## On the strain along [001] under uniaxial stress required for a specified mean nearest-neighbour distance in Zr3HfO8 (Pmm2)

Calculations with PET-MAD-S 1.6 in UPET are used to find the strain along [001] under uniaxial stress at which the mean nearest-neighbour distance of Zr3HfO8 (Pmm2) matches 2.0630 Å, with a tolerance of 0.0005 Å. Runs were possible at 0, +1, +2 and +3 % only, and the discussion below is confined to these settings.

The search begins at 0 %, where the result is 2.0664 Å. The value obtained at the extreme setting used first is too high. This leaves only the settings on one side to be examined, beginning with +1 %, for which the calculation gives 2.0632 Å. This is sufficiently close to the target value of 2.0630 Å, and the search ends here.